**W3MoSe2S6 (Cm): setting uniaxial stress by strain along [001] under uniaxial stress**

At which strain along [001] under uniaxial stress does W3MoSe2S6 (Cm) reach a uniaxial stress of −3.798 GPa, within 0.400 GPa? Runs with PET-OMAD-S+D3(BJ) in UPET answer this. The available settings are -1.6, -0.8, +0.8 and +1.6 %, and no others can be run.

The first calculation, at +0.8 %, returns 1.727 GPa. As more stretching needs more tensile stress, a value that is too high calls for a step toward −1.6 %. That run gives −3.739 GPa. The target is met within tolerance after two runs. No further runs.